Which of the crystals that contain niobium meets a set density of states near the Fermi level

The aim was to find which of 11 crystals that contain niobium had a density of states near the Fermi level of 0.31 states/eV per atom, within 0.02 states/eV per atom. The density of states near the Fermi level was calculated for one candidate at a time with LDA in VASP. Values of mean nearest-neighbour distance for all candidates were available from earlier calculations and are tabulated below.

```
candidate	structure	mean nearest-neighbour distance (Å)
ZrTaNb2N4	P3m1	2.18
NbMoSiC	Pmm2	2.28
NbWMo2	P2/m	2.72
NbSeS	R3m	2.49
TiNbCo6	P4/mmm	2.47
NbRe2	I4/mmm	2.71
NbMoN2	P6_3/mmc	2.15
NbSe2	R-3m	2.58
TiNbPb2O6	P4/mmm	2.11
Hf2Nb3N5	P-6m2	2.21
K2TaNbSe6	P4/mmm	2.71
```

The choice of candidates followed a trend seen in earlier results for crystals that contain niobium: where the mean nearest-neighbour distance was larger, the density of states near the Fermi level was mostly higher as well.

1. Candidate 1, NbSe2, gave a density of states near the Fermi level of 0.58 states/eV per atom.
2. The result lay above the target. The next candidate, NbMoSiC, had a smaller mean nearest-neighbour distance (2.28 Å) and gave 0.46 states/eV per atom.
3. Too high. A smaller mean nearest-neighbour distance was sought, and NbMoN2, at 2.15 Å, gave 0.31 states/eV per atom.

The match was found here, after three runs.